Calculations with LDA in GPAW are made for one candidate at a time, to find which of 12 crystals of space group R3m has a band gap of 2.7 eV within 0.1 eV.

Values of the formation energy, obtained in earlier calculations, are given for each candidate in the following table.

| candidate | formation energy (eV/atom) |
|---|---|
| HfPbO3 | -2.8337 |
| CaHfO2F2 | -3.8532 |
| HgPbTeS | -0.1466 |
| Al2BiAs | -0.1381 |
| Ga2O3 | -2.0809 |
| MgPbTeSe | -0.7136 |
| HfGeO3 | -2.7733 |
| GeSnTe2 | -0.1771 |
| VCu3Se3S | -0.5192 |
| MgCdTe2 | -0.5993 |
| MgCdSe2 | -0.8891 |
| ZnHgTeS | -0.3911 |

Earlier results for crystals of space group R3m show that a higher formation energy mostly goes with a smaller band gap. This is used to guide the choice. As the first candidate, CaHfO2F2 is calculated, and its band gap comes out as 5.4 eV. The result exceeds the target, and a candidate with a higher formation energy is therefore chosen, namely Ga2O3 (-2.0809 eV/atom). It yields 1.8 eV. Linear estimation from the last two results gives a formation energy of about -2.5240 eV/atom. The nearest remaining candidate, HfGeO3 (-2.7733 eV/atom), is calculated and gives 3.5 eV. The search ends without a match. The formation energy of the wanted crystal is placed between -2.7733 eV/atom and -2.0809 eV/atom by the results so far and by the rule that guided the search. None of the candidates not yet tried lies in that range. Closest was HfGeO3, at 3.5 eV.